Target: a mean nearest-neighbour distance of 2.3982 Å for SiGe3 (P3m1), within 0.0010 Å. Setting: biaxial strain in the (0001) plane. Method: Tersoff in LAMMPS 22 Jul 2025. Runs can be done only at -1.5, -0.75, 0, +0.75 and +1.5 %, and at no other settings.

We start at 0 %, which gives 2.4147 Å. The current value is too high. It is known that stretching a crystal usually moves its atoms apart, so -0.75 % is the sensible next setting. It gives 2.4077 Å.

A straight line through the last two runs reaches the target at about -1.77 %. The nearest available setting is -1.5 %, which gives 2.3987 Å. That is within tolerance of the target, so the search stops here after three runs.